For TiPtSn (half-Heusler), the biaxial strain in the (001) plane yielding an in-plane stress of -5.778 GPa to within 0.600 GPa is sought. PBE calculations with GPAW 26.7.0 are used for this purpose. Only the settings -3, -1.5, +1.5 and +3 % were accessible to the calculations.

A value of 2.752 GPa results from the initial calculation at +1.5 %.

The current value was too high. Given that more stretching needs more tensile stress, a run at -3 % was carried out, and -5.862 GPa was found.

The tolerance is therefore satisfied, and the search was completed after two runs.